Here the goal is a lattice parameter c of 13.258 Å for LiZn (R-3m), to within 0.030 Å, by adjusting the pressure. I did the calculations with AM05 in SIESTA 5.4.2. Runs are only possible at 0, 1.5, 3 and 6 GPa, so I'll stick to those.

First I tried 0 GPa. That gives 13.448 Å.

The result so far is too high, and pressure usually shortens the lattice parameters. That points to 1.5 GPa, and the run there gave 13.333 Å.

Fitting a straight line to the last two points puts the target near 2.5 GPa, so I ran the closest available setting, 3 GPa, and got 13.163 Å.

The target of 13.258 Å lies between the results for 1.5 GPa and 3 GPa, which are neighbouring settings, but neither result is within the tolerance. The closer one is 1.5 GPa, with 13.333 Å. A straight line between the two results reaches the target at about 2.2 GPa.